Which of the films with (0001) faces has the wanted surface energy

I search 9 films with (0001) faces for a surface energy of 0.308 J/m², within 0.040 J/m². Each candidate gets its own AM05 calculation in SIESTA. From earlier calculations, the candidates have the following values of mean nearest-neighbour distance.

```
candidate      crystal structure    film  mean nearest-neighbour distance (Å)
Zr3Al(0001)             P6_3/mmc  10.0 Å                                 2.97
Al3Ni2(0001)                R-3m   9.9 Å                                 2.49
SiO2(0001)                P3_121  10.9 Å                                 1.61
Mg2PtSn(0001)           P6_3/mmc  12.6 Å                                 2.72
Ti2O3(0001)                 R-3c   7.0 Å                                 1.91
GeO2(0001)                P3_221   5.7 Å                                 1.72
La(0001)                P6_3/mmc  15.2 Å                                 3.59
In2O3(0001)               P3_121   4.9 Å                                 2.05
NaBi3(0001)             P6_3/mmc   5.6 Å                                 3.36
```

Among films with (0001) faces, a larger mean nearest-neighbour distance mostly goes with a lower surface energy, according to earlier results. That guides which candidate I try. The first candidate is Al3Ni2(0001), with a surface energy of 1.324 J/m². Too high, so I move to a larger mean nearest-neighbour distance. NaBi3(0001) has 3.36 Å and comes out at 0.326 J/m². That is within the tolerance, so this is the crystal the search was for.